In search of the right strain along [1-100] under uniaxial stress: the volume per atom of InSe (R3m)

Calculations with r2SCAN+D3(BJ), performed in VASP, are used to locate the strain along [1-100] under uniaxial stress at which InSe (R3m) has a volume per atom of 29.43 Å³, within 0.03 Å³. Calculations are available only at the following settings: -2, -1, 0, +1 and +2 %.

The search begins at 0 %, where the result is 29.57 Å³.

It is well established that stretching a crystal usually gives it more volume. As the current result was too high, the setting -2 % was the sensible next choice, and it returned 29.30 Å³.

A straight line through the last two runs reaches the target at about -1.0 %. The nearest available setting is -1 %, which gives 29.43 Å³.

The result falls within the tolerance, which concludes the search.